**Finding the shear strain between [11-20] and [1-100] that gives GaAs (wurtzite) a chosen band gap**

For GaAs (wurtzite), we look for the shear strain between [11-20] and [1-100] that gives a band gap of 0.87 eV, to within 0.01 eV. Each run is an r2SCAN calculation in VASP. We can carry out runs at 0, +2.25, +4.5 and +6.75 % and at no other settings.

At +4.5 %, the starting point, the result is 0.77 eV.

The value is too low, but from one run we cannot tell the direction. So we try +2.25 %, which gives 0.87 eV. This result lies within the tolerance, which completes the search.